Using PBEsol in SIESTA, we search for the biaxial strain in the (0001) plane at which the minimum direct gap of K4ZnP2 (R-3m) equals 0.962 eV to within 0.010 eV. In answering this, we are restricted to the settings at which a run can be made, namely 0, +1.5, +3 and +4.5 %.

Our first run is made at +4.5 % and returns 0.930 eV. A value that is too low at an end of the range tells us which way to go, since settings exist on one side only. The next step is +3 %, and this run gives 0.990 eV. Between the neighbouring settings +3 % and +4.5 % the result passes through the target of 0.962 eV, but neither of them lands within the tolerance. The best we can offer is +3 %, at 0.990 eV. A straight line through the two results suggests that the target corresponds to roughly +3.7 %.